## Finding the biaxial strain in the (11-20) plane that gives ScInN2 (R-3m) a wanted minimum direct gap

Question: at what biaxial strain in the (11-20) plane is the minimum direct gap of ScInN2 (R-3m) equal to 2.457 eV, within 0.030 eV? Method: PBE calculations with Elk 10.4.9. All structures had first been relaxed with a separate method, PBEsol. Keep in mind that runs can be done at 0, +1, +2 and +3 % and nowhere in between.

The search begins at +2 %, which gives 2.232 eV.
This is below the target, but one point does not give a direction. A second run at +3 % gives 2.016 eV.
Draw a straight line through the last two results: it hits the target near +1.0 %. The nearest setting we can use is +1 %, and it gives 2.444 eV.
This meets the target within the tolerance, and the search ends.